# Which of the crystals that contain scandium has the wanted refractive index

Among 9 crystals that contain scandium, I looked for one with a refractive index of 2.258, give or take 0.040. Each candidate was calculated separately with r2SCAN in the unnamed code. From earlier calculations we already know the band gap of every candidate:

```
candidate	band gap (eV)
ScNbO4 (P2/c)	4.00
Sc3Ga2InN6 (Cm)	1.71
Sr2ScBiO6 (R-3)	2.71
ScN (zinc blende)	2.83
Sc2InN3 (Immm)	1.55
ScInN2 (Pmn2_1)	1.87
LuScAs2O8 (I-4m2)	4.67
ScGa2N3 (Imm2)	2.85
LuScF6 (P2/m)	5.41
```

Among crystals that contain scandium, the earlier data show band gap and refractive index mostly moving in opposite directions: a larger band gap usually means a lower refractive index. The choice of candidates follows that. The first calculation is for LuScF6. It gives 1.579. Too low. Moving to a smaller band gap, the next candidate is ScGa2N3 (2.85 eV), which gives 2.425. Too high. Moving to a larger band gap, the next candidate is ScNbO4 (4.00 eV), which gives 2.232. This crystal fits 2.258, which means the search is over after three runs.